## The biaxial strain in the (100) plane at which InCuW2O8 (C2/c) reaches a target in-plane stress

We want to find the biaxial strain in the (100) plane at which the in-plane stress of InCuW2O8 (C2/c) reaches -5.1 GPa, within 0.5 GPa. We answer this with calculations using PBEsol in VASP. The runs are limited to -2.4, -1.2, +1.2 and +2.4 %.

At +1.2 %, the first run gives 2.5 GPa. The value so far is too high. We know that more stretching needs more tensile stress. So the next run used -1.2 %. It gave -2.6 GPa. We draw a straight line through the last two results. It meets the target at about -2.4 %. So we run at -2.4 %, the closest available setting, and get -5.2 GPa. So the target of -5.1 GPa is met within the tolerance. It took three runs.

All the runs described above are listed here in order.

\begin{tabular}{lr}
\hline
strain (\%) & in-plane stress (GPa) \\
\hline
1.2 & 2.5 \\
-1.2 & -2.6 \\
-2.4 & -5.2 \\
\hline
\end{tabular}